### Pressure as a control on the maximum zone-centre phonon frequency without LO shift of SrHfO3 (cubic perovskite)

This section traces a search for the pressure at which the maximum zone-centre phonon frequency without LO shift of SrHfO3 (cubic perovskite) equals 619.7 cm⁻¹, within 3.0 cm⁻¹, based on PET-MAD-S 1.6 calculations performed in UPET 0.3.1. No settings other than 0, 2, 4 and 8 GPa were considered in the runs.

We begin at 0 GPa, where the calculation yields 588.5 cm⁻¹. A value that is too low at the very end of the range leaves only one direction open. The search accordingly moves to 4 GPa, where the result is 619.9 cm⁻¹.

The value falls within the tolerance, and the search stops here, having used two runs. To reach exactly 619.7 cm⁻¹, an interpolation between the runs suggests a setting of about 3.97 GPa.